The aim is to identify, among 14 crystals of space group Pm that contain phosphorus, a crystal with a formation energy within 0.009 eV/atom of -0.279 eV/atom. The formation energy is obtained with MACE-MPA-0+D3(BJ) in MACE 0.3.16 for a single candidate at a time.

Listed below is the mean nearest-neighbour distance of each candidate, as found in earlier calculations.

```
candidate	mean nearest-neighbour distance (Å)
Ga2In2As3P	2.47
Al2GaIn5Sb2P6	2.50
Al2Ga2InP5	2.37
GaIn5As5P	2.56
In7BAs2P6	2.43
GaIn5P6	2.50
Al2Ga6P7N	2.26
Al2GaIn2P5	2.41
AlGaIn2AsP3	2.44
Ga5InAs3P3	2.40
GaIn7As2P6	2.52
Al2Ga5InSb2P6	2.40
GaIn5As3P3	2.53
GaIn5As2P4	2.51
```

For crystals of space group Pm that contain phosphorus, previous results indicate that the formation energy is mostly higher where the mean nearest-neighbour distance is larger. The choice of the next candidate is based on this trend.

The first calculation concerns GaIn5As5P, and the result is -0.197 eV/atom. A smaller mean nearest-neighbour distance is called for, as the last value was too high. For Al2GaIn5Sb2P6, with a mean nearest-neighbour distance of 2.50 Å, the calculation gives -0.177 eV/atom. This runs counter to the guiding tendency: Al2GaIn5Sb2P6 is further from the target than before. The mean nearest-neighbour distance accounts for the result only in part, and the search continues. As the result exceeds the target, the next candidate should have a smaller mean nearest-neighbour distance. Al2GaIn2P5, with 2.41 Å, gives -0.371 eV/atom. According to a linear estimate, a mean nearest-neighbour distance of approximately 2.45 Å should meet the target. The nearest of the remaining crystals is AlGaIn2AsP3, whose mean nearest-neighbour distance is 2.44 Å, and the calculation gives -0.283 eV/atom. This crystal therefore meets the requirement, and the search ends.